Candidates: 11 crystals that contain indium. The formation energy of each is calculated in turn with PET-OMAD-S in UPET until one reaches -0.088 eV/atom within 0.020 eV/atom.

Volume per atom for each candidate, from earlier calculations:

\begin{tabular}{lr}
\hline
candidate & volume per atom (Å³) \\
\hline
AlInAsN (P3m1) & 18.73 \\
In5As4P (R3m) & 27.67 \\
Al2InN3 (I4/mmm) & 9.95 \\
Al2InSb3 (P3m1) & 30.84 \\
Zr4AlInN2 (P-6m2) & 16.55 \\
ScGa2In3N6 (Cm) & 13.87 \\
Ga4In3N7 (R3m) & 13.12 \\
Ga5In3As8 (Amm2) & 24.72 \\
In3Te2S (P-3m1) & 26.58 \\
In2Tl (P6/mmm) & 26.84 \\
AlGa2In2SbAs4 (Cm) & 25.98 \\
\hline
\end{tabular}

Among crystals that contain indium, volume per atom and formation energy mostly rise together in earlier results: a larger volume per atom goes with a higher formation energy. The search uses this.

AlInAsN is calculated first. Its formation energy is -0.151 eV/atom. The last value is too low. Moving to a larger volume per atom, the next candidate is Ga5In3As8, with 24.72 Å³. It gives -0.253 eV/atom. Contrary to expectation, the result for Ga5In3As8 moved away from the target. This shows that the volume per atom does not account for everything. The search continues from here. Since the value falls short of the target, In5As4P is chosen next for its larger volume per atom of 27.67 Å³. Result: -0.195 eV/atom. The result is below the target, so the next candidate has a larger volume per atom: Al2InSb3, at 30.84 Å³. It gives -0.092 eV/atom. The target of -0.088 eV/atom is met by this crystal, and the search stops here.